Goal: a volume per atom of 25.5 Å³, within 0.2 Å³, among 10 crystals that contain rhenium. Candidates are run singly with r2SCAN+D3(BJ) in GPAW. Candidates and their mean atomic mass, known beforehand:

```
candidate           mean atomic mass (u)
TaReW2S8 (P2/m)                    82.61
ReMo3Te4S4 (Pm)                    92.73
NbReTe2S2 (Pmn2_1)                 99.74
VReTe3S (P3m1)                    108.67
ReWS4 (P2_1/m)                     83.05
TaNb2ReS8 (P2/m)                   67.45
NbReSe2S2 (P-6m2)                  83.53
ReMoTe4 (Cm)                      132.09
ReMoSe2S2 (P-6m2)                  84.04
ReWMo2P4I4 (Pm)                    99.45
```

Among crystals that contain rhenium, a higher mean atomic mass has mostly gone with a larger volume per atom in earlier results. The search uses this to choose candidates.

The search starts with TaNb2ReS8: volume per atom is 19.1 Å³.

To raise the value, VReTe3S (mean atomic mass 108.67 u, so higher) is tried: 22.7 Å³.

The value is too low. ReMoTe4, whose mean atomic mass is higher at 132.09 u, gives 25.5 Å³.

This is close enough to 25.5 Å³. The crystal sought has been found after three runs.